Aim: to find the biaxial strain in the (100) plane at which the effective electron mass of HfWO5 (Pmn2_1) reaches 0.749 mₑ, within 0.005 mₑ. Method: r2SCAN calculations in VASP 6.6.1. The protocol allows calculations at -1, 0, +1 and +2 % and at no intermediate or further settings.

Starting at +1 %, the calculation yields 0.818 mₑ.

This is too high. As the direction is not yet known, a second run is made at +2 %, giving 0.855 mₑ.

The last two runs, joined by a straight line, place the target at about −0.9 %. At −1 %, the nearest setting available, the result is 0.751 mₑ.

The value is within the tolerance, which ends the search after three runs.

The runs described above are listed below in the order in which they were carried out.

```
strain (%)  electron mass (mₑ)
1                        0.818
2                        0.855
−1                       0.751
```